Here the goal is a band gap of 1.05 eV for Al2AsP (P-4m2), to within 0.01 eV, by adjusting the shear strain between [100] and [001]. I did the calculations with PBEsol in GPAW. For this I'm restricted to runs at 0, +1.8, +3.6 and +5.4 %.

First I tried 0 %. That gives 1.12 eV. With the first run placed at one end of the range of settings and its result too high, all remaining candidates lie on a single side. Among them, +3.6 % comes next, and it gives 0.96 eV. From a linear estimate on the last two runs, the target should be at about +1.6 %. I went with +1.8 %, the nearest option, and it gives 1.05 eV. Since this is within the tolerance, I ended the search here.